Screening crystals of two elements for band gap

Problem: find one of 9 crystals of two elements with a band gap of 6.2 eV, allowing 0.2 eV. Calculations use PBEsol in JDFTx 1.7.0, one candidate at a time.

Known values of the mean atomic mass for the candidates are as follows.

\begin{tabular}{lrr}
\hline
candidate & structure & mean atomic mass (u) \\
\hline
GaSb & zinc blende & 95.74 \\
RbCl & rock salt & 60.46 \\
SrB6 & Pm-3m & 21.78 \\
NaCl & rock salt & 29.22 \\
AgI & zinc blende & 117.39 \\
KBr & rock salt & 59.50 \\
CdS & zinc blende & 72.23 \\
NaF & rock salt & 20.99 \\
ScF3 & ReO3 type & 25.49 \\
\hline
\end{tabular}

For crystals of two elements, earlier results indicate that the band gap is mostly smaller where the mean atomic mass is higher. The choice of candidates follows this trend. A first calculation, for KBr, yields a band gap of 4.3 eV. The result falls short of the target. We therefore choose NaCl, whose mean atomic mass is lower (29.22 u), and obtain 5.0 eV. This is too low, so a crystal with a lower mean atomic mass is tried next: SrB6, whose mean atomic mass is 21.78 u. It gives 0.1 eV. The rule of thumb fails for SrB6: its result is further from the target. The mean atomic mass does not account for everything, so the search goes on. As the value falls short of the target, the next candidate should have a lower mean atomic mass. This is NaF, at 20.99 u, which gives 6.1 eV. Since this agrees with the target 6.2 eV, the crystal sought has been found.